### Searching crystals that contain copper for a target mean nearest-neighbour distance

Target: mean nearest-neighbour distance of 2.153 Å ± 0.020 Å among 15 crystals that contain copper. Candidates are calculated one by one with LDA in CP2K 2026.2.

Already available for all candidates is the mean atomic mass:

```
candidate      structure  mean atomic mass (u)
NiCu                P3m1                    61
Cu2C        antifluorite                    46
CuSn3O4             P4mm                    60
CuAsF4              R-3m                    36
Zr2CuSb3           P-4m2                   102
In2CuBiSe2         I-4m2                   110
CuCl2           fluorite                    45
CuSbF4              R-3m                    44
CuS2                Pa-3                    43
Al4CuMo           I4/mmm                    45
AlCuAg              P3m1                    66
InCuAg              P3m1                    95
MgCuPI              Pmm2                    61
CrCuIN               R3m                    64
GaCuS2             I-42d                    49
```

For crystals that contain copper, earlier results link mean atomic mass and mean nearest-neighbour distance: where the mean atomic mass is higher, the mean nearest-neighbour distance is mostly larger as well. This sets the order of the search.

1. Run 1, NiCu: 2.433 Å.
2. The result is too high. Moving to a lower mean atomic mass, CuAsF4 at 36 u gives 2.059 Å.
3. A linear estimate puts the target at a mean atomic mass of about 42 u. CuS2 comes nearest with 43 u and yields 2.148 Å.

This crystal matches the target within the tolerance, which ends the search after three runs.